Selection of a crystal with a given volume per atom from a set of crystals of two elements

A volume per atom of 9.779 Å³, within 0.600 Å³, is sought among 13 crystals of two elements. For this purpose, the candidates are calculated individually with UPET 0.3.1 at the PET-MAD-S 1.6 level.

Known values of the mean atomic mass are collected for every candidate in the table below.

| candidate | structure | mean atomic mass (u) |
|---|---|---|
| NbW3 | P4/mmm | 161.11 |
| NbC | zinc blende | 52.46 |
| NbNi3 | I4/mmm | 67.25 |
| ScCu2 | I4/mmm | 57.35 |
| Ga2O3 | Ia-3 | 37.49 |
| AuPd3 | Cu3Au type | 129.06 |
| Na2Au | I4/mcm | 80.98 |
| Hf3Sb | P6_3/mmc | 164.31 |
| AlAs | P4_2/mnm | 50.95 |
| YAu | CsCl type | 142.94 |
| SnC3 | Imm2 | 38.69 |
| VO | rock salt | 33.47 |
| Ge3Sb5 | P4mm | 103.34 |

Earlier results for crystals of two elements show that those with a higher mean atomic mass mostly have a larger volume per atom. This was used to guide the choice of candidates.

Starting with AuPd3, a value of 15.648 Å³ is obtained.

A crystal with a lower mean atomic mass is required because the result lies above the target. Na2Au, with a mean atomic mass of 80.98 u, is calculated next and gives 24.782 Å³.

The result for Na2Au departs from the target despite the rule of thumb. Since the mean atomic mass is evidently not all that matters, the search is continued with the remaining candidates. As the value exceeds the target, a candidate with a lower mean atomic mass is chosen, namely VO (33.47 u), which yields 9.023 Å³.

A linear estimate from the two most recent results points to a mean atomic mass of about 35.75 u. The nearest remaining candidate is Ga2O3, with 37.49 u, for which 9.948 Å³ is obtained.

This crystal is thus the one sought, and no further candidates were calculated. In total, four runs were made.